Out of 10 films that contain sulfur, one with an electron affinity of 2.259 eV is wanted, within 0.090 eV. The electron affinity of each candidate is calculated separately, with PBE in GPAW. Before these calculations, the structures were relaxed with r2SCAN.

Previous calculations provide the band gap for all candidates, summarised here.

```
candidate	crystal structure	film	band gap (eV)
MgCdSeS(11-20)	P3m1	4.2 Å	2.91
BaS(11-20)	NiAs type	10.9 Å	1.74
NaYS2(11-20)	R-3m	9.8 Å	1.87
MgPbS2(010)	Pmmn	11.4 Å	1.59
CdHgTeS(11-20)	P3m1	8.7 Å	1.18
K2S(111)	antifluorite	17.0 Å	1.95
GeSnSeS(11-20)	R3m	6.0 Å	0.92
Pb2SeS(11-20)	R-3m	8.6 Å	1.21
CdHgS2(100)	Pca2_1	3.6 Å	1.43
SnSeS(110)	Imma	10.6 Å	0.62
```

Among films that contain sulfur, a larger band gap has mostly gone together with a smaller electron affinity in earlier results, and the search uses this to choose the next candidate.

A first calculation for CdHgTeS(11-20) gives an electron affinity of 4.346 eV.

This is too high, so the next candidate has a larger band gap: K2S(111), whose band gap is 1.95 eV. It gives 1.113 eV.

A linear estimate puts the target at a band gap of about 1.68 eV. Of the remaining crystals, BaS(11-20) comes closest with 1.74 eV, and its calculation gives 2.203 eV.

The result lies within the tolerance, which makes this the crystal the search set out to find.